Calculations with r2SCAN in GPAW 26.7.0 were used to find the biaxial strain in the (001) plane at which CdAs2 (I4_122) attains a density of 5.808 g/cm³, within 0.010 g/cm³. Results can be obtained at -1, 0, +1 and +2 %, and at no other settings.

Initially, a value of 5.659 g/cm³ was obtained at +1 %. The result up to this point was too low. This, together with the fact that stretching a crystal usually lowers its density, led to 0 % being calculated next, and 5.729 g/cm³ was obtained. By a linear estimate, the target is reached at about -1.1 %. The run at the nearest setting, -1 %, yielded 5.803 g/cm³. The value agrees with the target of 5.808 g/cm³ within the tolerance, and the search was therefore stopped after three runs.